## Which of the point defects in crystals that contain potassium has the wanted gap between filled and empty levels

Aim: among 9 point defects in crystals that contain potassium, find one with a gap between filled and empty levels of 1.10 eV, within 0.07 eV. Candidates are calculated one by one with r2SCAN+rVV10 in the unnamed plane-wave code.

From earlier calculations, the candidates have the following distances to the site's neighbours:

```
candidate,crystal structure,defect,mean distance to neighbours (Å)
K2Al2Sb2O7,P-3m1,"Sn-doped, cell of 26 atoms",1.96
KSrCO3F,P-6m2,"P-doped, cell of 42 atoms",1.76
KSbO3,R-3,"Pb-doped, cell of 40 atoms",2.71
KNbO3,Amm2,16.7% S,2.43
Cs3K2AgSb2,R-3m,"Cd-doped, cell of 32 atoms",2.71
K2BrClO6,R3m,"I-doped, cell of 40 atoms",1.81
K3TaO8,I-42m,"Sr-doped, cell of 24 atoms",2.51
KCSN,Pbcm,"O-doped, cell of 32 atoms",1.22
KLi4NbO5,P-1,"Mo-doped, cell of 44 atoms",1.94
```

Among point defects in crystals that contain potassium, those whose distance to the site's neighbours is larger have mostly shown a smaller gap between filled and empty levels in earlier results. The search uses this as a guide. The first candidate, O-doped KCSN, gives 1.79 eV. This is too high. The next candidate should have a larger distance to the site's neighbours. P-doped KSrCO3F, at 1.76 Å, gives 1.31 eV. Linear estimate: a distance to the site's neighbours of about 2.00 Å. Nearest remaining candidate Sn-doped K2Al2Sb2O7 (1.96 Å), result 1.09 eV. This crystal fits the target, so the search stops here.